Calculations with PBEsol in the unnamed plane-wave code determine the biaxial strain in the (001) plane at which Ba4Zr3SnO12 (P4/mmm) has a volume per atom of 14.67 Å³, to within 0.04 Å³. Runs are available only at -2, -1, 0, +1 and +2 %.

Run 1 at -1 % yields 14.25 Å³.

The value is too low. Since stretching a crystal usually gives it more volume, the next setting is +1 %, which gives 14.68 Å³. This meets the target of 14.67 Å³ within tolerance, so no further runs are needed.